We are looking among 11 crystals that contain arsenic for one with a volume per atom of 12.3 Å³, give or take 0.6 Å³. Candidates are calculated one by one with MACE-MPA-0 in MACE 0.3.16. Each candidate's mean atomic mass is known beforehand and is listed here.

| candidate | structure | mean atomic mass (u) |
|---|---|---|
| Al2Ga4SbAs5 | P3m1 | 69 |
| Al2GaSb2As | Cm | 74 |
| Ga6As3P2N | P3m1 | 60 |
| AlBSbAs | Pmm2 | 59 |
| B3AsP2 | I-4m2 | 28 |
| ZrZn4As2N2 | P4/mmm | 59 |
| Ba2ZnBiAs | Ima2 | 125 |
| In6AsP5 | Cm | 77 |
| HfAs | P6_3/mmc | 127 |
| Ga3In3Sb2As4 | Pm | 91 |
| In3SbAsP | Imm2 | 95 |

Among crystals that contain arsenic, those with a higher mean atomic mass mostly have a larger volume per atom as well, judging by earlier results. That shapes which candidate we try.

1. Our first run is on AlBSbAs, which gives 20.4 Å³.
2. The result is above target, so a lower mean atomic mass is called for. B3AsP2 has 28 u and comes out at 12.3 Å³.

So this is the one, and the search ends here.